# Searching crystals that contain sulfur for the desired elastic constant C12

Which of 13 crystals that contain sulfur has an elastic constant C12 of 48 GPa, within 1 GPa? The candidates were calculated one at a time with PBEsol in VASP to answer this.

Earlier calculations give the volume per atom of every candidate, and these values are collected in the following table.

```
candidate            volume per atom (Å³)
Cs2S (P6_3/mmc)                     36.38
AgGaS2 (P3m1)                       18.34
Na2Cd3S4 (P-43m)                    24.63
MgZn2CdSe2S2 (P3m1)                 23.04
SrWS4 (I4_1/a)                      25.36
Zn2BeS3 (P3m1)                      17.55
Cd2SeS (P3m1)                       26.48
Mg6TeSO12 (R-3)                     10.36
SiSnS4 (I-4)                        24.55
Au3AsS3 (R3c)                       20.60
MgPbSeS (P4/mmm)                    23.55
MgZn2Cd3S6 (P3m1)                   22.51
CuAsS2 (P3m1)                       17.72
```

Earlier results for crystals that contain sulfur show that those with a larger volume per atom mostly have a lower elastic constant C12, and this guided the choice of candidates.

The first calculation, for MgPbSeS, gives an elastic constant C12 of 58 GPa. Being too high, the result leads to Cd2SeS, a candidate with a larger volume per atom of 26.48 Å³. Its calculation gives 48 GPa. This is the crystal the search was looking for, so no further candidates were examined.